Searching crystals of space group C2/m for a chosen formation energy

Here we look for a crystal with a formation energy of -1.8631 eV/atom, within 0.1000 eV/atom, among 11 crystals of space group C2/m. One candidate at a time is calculated with PBEsol using CP2K 2026.2.

Since the volume per atom of each candidate was calculated earlier, we can list it right away:

| candidate | volume per atom (Å³) |
|---|---|
| W2S3O3 | 20.4 |
| Lu4TiSe4O4 | 17.8 |
| Ti2WSnS8 | 20.4 |
| LaLuS3 | 23.9 |
| LaLuO3 | 14.6 |
| LaLuSe3 | 27.6 |
| Sc4ZnPt | 20.1 |
| BaBiO3 | 17.1 |
| ZrTiO4 | 12.9 |
| Zr2HfTiO8 | 12.1 |
| Hf2WSnS8 | 22.0 |

For crystals of space group C2/m, earlier results show a common pattern: when the volume per atom is larger, the formation energy is mostly higher as well. Let's use that to pick candidates. We begin with Ti2WSnS8. Its calculated formation energy is -0.9585 eV/atom. The value lies above the target. A crystal with a smaller volume per atom is therefore next: BaBiO3, whose volume per atom is 17.1 Å³. It gives -1.8602 eV/atom. That value is close enough to the target of -1.8631 eV/atom, and this crystal is the one the search was after. It took two runs.